The task is to find the pressure that brings the lattice parameter a of Zr3Ti2O10 (I4/mmm) to 3.537 Å, within 0.001 Å, with PBE calculations in VASP. No settings other than 0, 1.5, 3 and 4.5 GPa were accessible to the calculations.

The search starts at 0 GPa, which gives 3.545 Å. The result is too high, and because pressure usually shortens the lattice parameters, the search moves to 3 GPa, where the value is 3.530 Å.

A linear estimate from the last two runs puts the target near 1.6 GPa. The closest setting available is 1.5 GPa, which gives 3.537 Å. This falls within the tolerance, which concludes the search.